We look for the biaxial strain in the (111) plane that gives AsTe (rock salt) a volume per atom of 25.858 Å³, within 0.020 Å³, using PET-OMat-S calculations in UPET. The available runs cover -1, -0.5, 0, +0.5 and +1 % and nothing in between.

We start at +0.5 % and obtain 26.088 Å³.
It is known that stretching a crystal usually gives it more volume. With the current value too high, the search moves to 0 % and obtains 26.013 Å³.
Drawing a straight line through the last two points puts the target near -1.03 %. The closest setting we can use is -1 %, and it yields 25.848 Å³.
The value meets the target of 25.858 Å³ within the tolerance. The search is complete after three runs.